### Crystals that contain zinc with a prescribed minimum direct gap

Among 11 crystals that contain zinc, the one sought has a minimum direct gap of 1.40 eV, allowing 0.07 eV. Its minimum direct gap is obtained candidate by candidate with PBE in VASP. Known values of the volume per atom from earlier calculations are collected for all candidates here.

<table>
<tr><th>candidate</th><th>structure</th><th>volume per atom (Å³)</th></tr>
<tr><td>Mg3ZnHg2S6</td><td>P3m1</td><td>23.836</td></tr>
<tr><td>MgZnSnO4</td><td>Pmma</td><td>12.037</td></tr>
<tr><td>MgZn3Se4</td><td>Cm</td><td>24.475</td></tr>
<tr><td>MgZn2SnO4</td><td>P3m1</td><td>13.861</td></tr>
<tr><td>Zn4CdSe5</td><td>I-4m2</td><td>24.753</td></tr>
<tr><td>ZnCdTeSe</td><td>I2_12_12_1</td><td>29.590</td></tr>
<tr><td>Ba2ZnMoO6</td><td>Fm-3m</td><td>13.833</td></tr>
<tr><td>Zn3TeSeS</td><td>Imm2</td><td>24.265</td></tr>
<tr><td>ZrZnSb2</td><td>R3m</td><td>32.353</td></tr>
<tr><td>Zn5TeSeS3</td><td>Imm2</td><td>22.577</td></tr>
<tr><td>Ca4ZnO5</td><td>I4/m</td><td>13.371</td></tr>
</table>

In earlier results for crystals that contain zinc, crystals whose volume per atom is larger mostly had a smaller minimum direct gap. The search follows this rule within the family.

1. For Mg3ZnHg2S6, the first candidate, the calculation gives 1.00 eV.
2. Since the result falls short of the target, Zn5TeSeS3 follows, its volume per atom being smaller at 22.577 Å³. The result is 1.04 eV.
3. The value is below the target. A candidate with a smaller volume per atom, MgZn2SnO4 at 13.861 Å³, gives 0.70 eV.
4. Against expectation, the result for MgZn2SnO4 moves away from the target, so volume per atom is not the only influence. With the result too low, MgZnSnO4 is chosen for its smaller volume per atom of 12.037 Å³. It returns 1.38 eV.

The search ends here, since this crystal meets the target of 1.40 eV.